## Searching crystals that contain lanthanum for a target elastic constant C11

Which of 14 crystals that contain lanthanum has an elastic constant C11 of 331 GPa, within 10 GPa? The elastic constant C11 is calculated with MACE-MPA-0 in MACE 0.3.16, one candidate at a time. Each candidate's formation energy is known from earlier calculations and appears in the following table.

| candidate | structure | formation energy (eV/atom) |
|---|---|---|
| LaSe | rock salt | -2.0124 |
| LaSc2TiO6 | R3 | -3.4393 |
| LaAgTeO | P3m1 | -1.5728 |
| LaCu2BiSe2O2 | P4mm | -1.3856 |
| LaGeAs | I-4m2 | -0.8074 |
| NaLaSn2O6 | P4/mmm | -2.2345 |
| LaCuPS | P4/nmm | -1.0705 |
| La3Pb | Cu3Au type | -0.3934 |
| La2HfN2O2 | P-6m2 | -2.3375 |
| BaLaBi | I4/mmm | -0.7809 |
| LaAlO3 | R-3c | -3.4660 |
| LaAlO3 | cubic perovskite | -3.4590 |
| LaScAl2O6 | P-3m1 | -3.2550 |
| LaInRh2Sn | I4mm | -0.6112 |

Earlier results for crystals that contain lanthanum show that those with a higher formation energy mostly have a lower elastic constant C11, and this guides the choice.

La3Pb comes first. Its elastic constant C11 is 54 GPa. Too low, so the search moves to a lower formation energy. LaAlO3 (R-3c), at -3.4660 eV/atom, gives 336 GPa. Its result matches the target of 331 GPa within the tolerance, and the search stops after two runs.